Search over thickness of a film with (010) faces for a wanted band gap of Hg4TeSeS2 (Cm)

For Hg4TeSeS2 (Cm), the thickness of a film with (010) faces was sought at which the band gap equals 0.68 eV, within 0.04 eV. The answer was obtained from PBEsol calculations in VASP. Calculations are restricted to the settings 4.3, 6.5, 8.6 and 10.8 Å, and no others can be run.

First, a run at 4.3 Å was made, giving 1.24 eV. Since the first run already used an extreme setting and its value came out too high, the search could only continue in one direction. The next run was made at 6.5 Å, which gave 0.78 eV.

The last step went the right way but not far enough, so 8.6 Å, further on, was run next. It gave 0.67 eV. The target of 0.68 eV is met within the tolerance, so no further runs were needed.